Finding the biaxial strain in the (0001) plane that gives AlGa5N6 (P3m1) a chosen band gap

For AlGa5N6 (P3m1), we look for the biaxial strain in the (0001) plane at which the band gap comes to 2.337 eV, within 0.010 eV. Each run is a calculation with LDA in GPAW 26.7.0. These calculations start from structures that had been relaxed with PBEsol, not with the method used for the values themselves. Calculations are available only at the following settings: 0, +0.8, +1.6 and +2.4 %.

Our starting point is +2.4 %, which gives 2.042 eV.

Since the first run already sat at one end of the range of settings and its value was too low, the remaining candidates all lie on one side of it. Of these, +1.6 % comes next, and it gives 2.168 eV.

From a straight line through the two most recent results, the target lies at about +0.53 %. So the next run is at +0.8 %, the nearest available setting. It gives 2.287 eV.

Since the last step helped but did not go far enough, the next run is at 0 %. It gives 2.331 eV.

This is within the tolerance of the target, so the search ends here.